Identification of a crystal with a prescribed electron affinity among films that contain oxygen

Which of 8 films that contain oxygen has an electron affinity of 5.36 eV, to within 0.10 eV, is determined by calculating one candidate after another with HSE06@PBE in GPAW. The geometries were not relaxed in these calculations but had been optimized earlier with LDA.

The following table lists the band gap of the candidates as determined in earlier calculations.

| candidate | crystal structure | film | band gap (eV) |
|---|---|---|---|
| GeO2(100) | rutile | 6.6 Å | 4.17 |
| NaNbO3(11-20) | R3c | 10.8 Å | 4.55 |
| SiO2(010) | Cc | 4.3 Å | 7.41 |
| ZrO2(100) | Pca2_1 | 7.8 Å | 5.51 |
| SiPbO4(100) | Pmn2_1 | 6.0 Å | 1.75 |
| SnSiO4(010) | Cmmm | 6.4 Å | 3.50 |
| In2Si2O7(110) | C2/m | 10.3 Å | 4.37 |
| GaPO4(110) | C222_1 | 4.8 Å | 6.43 |

Candidates were chosen with reference to earlier results for films that contain oxygen, which show that a larger band gap mostly goes with a smaller electron affinity. A first calculation is performed for SiPbO4(100) and yields an electron affinity of 7.07 eV. This result is too high, so a crystal with a larger band gap is taken next: SnSiO4(010), with a band gap of 3.50 eV. It gives 5.34 eV. This crystal is thus the one sought, and no further candidates were calculated. In total, two runs were made.